A target mean nearest-neighbour distance and where to find it among crystals that contain zinc

Which of these 10 crystals that contain zinc has a mean nearest-neighbour distance of 1.8828 Å, within 0.0300 Å? The mean nearest-neighbour distance is calculated for one candidate at a time with PET-OMAD-S in UPET 0.3.1. The mean atomic mass of each candidate is known in advance and listed here.

| candidate | structure | mean atomic mass (u) |
|---|---|---|
| Zn3BeSeS3 | P3m1 | 47.54 |
| Zn2Cd3Pt3 | Pmm2 | 131.65 |
| ZnCd4HgTe4Se2 | P3m1 | 115.33 |
| Sr2ZnS3 | Pnma | 56.13 |
| Zn3CdHg4Te8 | Cm | 133.23 |
| ZnCo6GeC2 | P4/mmm | 51.56 |
| ZnTe | P6_3mc | 96.49 |
| Zn4Cd4TeSe3S4 | Pm | 75.24 |
| Ba2ZnN2 | I4/mmm | 73.61 |
| Zn3MoN4 | Pmc2_1 | 43.51 |

We can use a trend seen before in crystals that contain zinc: a higher mean atomic mass mostly comes with a larger mean nearest-neighbour distance. It points to the next candidate. We start with Zn4Cd4TeSe3S4 and get 2.4338 Å. The result is too high. We move to Zn3BeSeS3, whose mean atomic mass is lower at 47.54 u, and get 2.2498 Å. That is too high, so next is a crystal with a lower mean atomic mass. This is Zn3MoN4, at 43.51 u, and it gives 1.8740 Å. That fits the target of 1.8828 Å. The crystal is found after three runs.